The target is a transverse strain of 0.32 % for Y3Sc2InN6 (P2/m), within 0.03 %, and the setting to be found is the strain along [100] under uniaxial stress. All runs use PET-OMat-S+D3(BJ) in UPET. The available settings are limited to -1.5, -0.75, +0.75 and +1.5 %, and no runs are possible between or beyond them.

The first run, at −0.75 %, gives 0.17 %. The value so far is too low. Since a crystal that is stretched in one direction usually shrinks across it, the next run moves to −1.5 %, which gives 0.34 %. This is within the tolerance, so the search ends here after two runs.